# Finding the strain along [100] under uniaxial stress that gives Al3CoPtIr (P4mm) a chosen transverse strain

Using VASP 6.6.1 with PBEsol, we search for the strain along [100] under uniaxial stress giving Al3CoPtIr (P4mm) a transverse strain of -0.3 %, within 0.1 %. We can run at -1.6, -0.8, +0.8 and +1.6 % only.

The first run, at -1.6 %, gives 0.6 %. The value so far is too high. Since a crystal that is stretched in one direction usually shrinks across it, the next run uses +0.8 %, which gives -0.3 %. This lies within the tolerance of the target, so the search ends after two runs.